### Searching among crystals that contain oxygen for a crystal with a chosen volume per atom

Which of 10 crystals that contain oxygen has a volume per atom of 12.47 Å³, to within 0.40 Å³? The volume per atom is calculated for one candidate after another with PBE in VASP. Known values of mean atomic mass for the candidates are collected below.

| candidate | structure | mean atomic mass (u) |
|---|---|---|
| FePb2O4 | P6/mmm | 76.3 |
| Mg2O | P4_2nm | 21.5 |
| Ga2Ge3O | P4/mmm | 62.2 |
| ZrO2 | I4_1/amd | 41.1 |
| Hg2O | Cmc2_1 | 139.1 |
| MgZn2O3 | R-3m | 33.8 |
| GaInO | P1 | 66.8 |
| PbTiO3 | cubic perovskite | 60.6 |
| PbO3 | I4/mmm | 63.8 |
| Fe2PbO | P4/mmm | 83.7 |

For crystals that contain oxygen, earlier results indicate that volume per atom is mostly larger where mean atomic mass is higher. The search uses this to pick candidates. Starting with MgZn2O3, the calculation gives 11.73 Å³. Since the result is too low, PbTiO3 is chosen next for its higher mean atomic mass of 60.6 u, and it gives 12.48 Å³. With this result the crystal that was looked for has been found.